Searching over the strain along [100] under uniaxial stress for a wanted uniaxial stress in Cd2Ge2AsP3 (C2)

At which strain along [100] under uniaxial stress does the uniaxial stress of Cd2Ge2AsP3 (C2) reach 0.64 GPa, within 0.10 GPa? Calculations with PET-OMat-S in UPET should answer this. Only a fixed set of settings can be run here: -2, -1, +1 and +2 %.

Run one is at +2 % and yields 1.38 GPa. The value so far is too high. Since more stretching needs more tensile stress, the next setting to try is +1 %. It gives 0.69 GPa. That is within the tolerance, so the search stops here.